# Search over biaxial strain in the (100) plane for a target density in Ti2TaPd3Ge3 (Amm2)

The task is to find the biaxial strain in the (100) plane at which the density of Ti2TaPd3Ge3 (Amm2) reaches 9.26 g/cm³, within 0.02 g/cm³, using PBE calculations in VASP 6.6.1. Runs are possible at -1.5, 0, +1.5 and +3 % only, so the answer has to be one of these settings.

Starting at 0 %, the calculation gives 9.42 g/cm³. With the value too high, the choice of the next setting follows from the fact that stretching a crystal usually lowers its density. It is +1.5 %, with a result of 9.32 g/cm³.

From a linear estimate through the last two runs, the target lies near +2.4 %, so the next run is at +3 %, the closest setting available. It gives 9.25 g/cm³. This is within the tolerance, and the search ends after three runs.